A search for a target volume per atom of Ga6AsP2N3 (P3m1) by adjusting the biaxial strain in the (0001) plane

Calculations with PBEsol in VASP are used to find the biaxial strain in the (0001) plane at which Ga6AsP2N3 (P3m1) has a volume per atom of 15.5 Å³, to within 0.1 Å³. At settings other than -2.4, -1.2, 0, +1.2 and +2.4 %, no runs could be done.

The first run, at 0 %, gives 15.8 Å³. Up to this point the value was too high. It is known that stretching a crystal usually gives it more volume, so the search moved to -2.4 % and obtained 15.3 Å³. From a straight line through the last two runs, the target should be reached near -1.4 %. The run at -1.2 %, the nearest available setting, gives 15.6 Å³. The difference from the target is within the tolerance, and the search was complete after three runs.